Task: among 13 sheets that contain titanium, locate one whose energy above the bulk lies within 0.007 J/m² of 0.322 J/m². Each candidate gets its own rev-vdW-DF2 calculation in VASP.

The mean nearest-neighbour distances of the candidates come from earlier calculations and are listed below.

```
candidate,form,mean nearest-neighbour distance (Å)
TiNiCl6,single layer,2.35
TiClO,single layer,2.13
TiPtTe2Se2,2 layers,2.58
TiSnTe2Se2,2 layers,2.67
Ti2MoSn2Se10,single layer,2.58
TiSn2Se6,single layer,2.64
Ti2PTe2,3 layers,2.60
Hf4TiSnS12,single layer,2.51
TiS2,4 layers,2.44
TiZnAs2S8,2 layers,2.23
Ti2Tl2AsPSe10,2 layers,2.44
TiNiBr2O2,single layer,2.14
HfTiSe2S2,2 layers,2.50
```

The choice follows a trend from earlier results: in sheets that contain titanium, the mean nearest-neighbour distance and energy above the bulk mostly rise together, so a larger mean nearest-neighbour distance points to a higher energy above the bulk. First candidate: TiNiCl6. Its energy above the bulk comes out at 0.220 J/m². Too low. We pick TiSn2Se6 with a larger mean nearest-neighbour distance of 2.64 Å and obtain 0.315 J/m². That settles it. This crystal is the one sought, found after two runs.